Objective: a density of 4.377 g/cm³ ± 0.010 g/cm³ for AlGaSbP (Pmm2), reached by adjusting the biaxial strain in the (010) plane. Method: PET-OMat-S+D3(BJ), run in UPET. The search is confined to -2, -1, 0, +1 and +2 %, since runs are possible at these settings only.

The initial calculation is made at 0 % and returns 4.260 g/cm³. The result so far is too low, and stretching a crystal usually lowers its density. On that basis the search continues with -1 %, which returns 4.322 g/cm³. A straight line through the last two runs reaches the target at about -1.9 %. The nearest available setting, -2 %, gives 4.381 g/cm³. The search ends here, since the result is close enough to the target. Total: three runs.

For reference, the following table gives every run made so far, in chronological order.

| strain (%) | density (g/cm³) |
|---|---|
| 0 | 4.260 |
| -1 | 4.322 |
| -2 | 4.381 |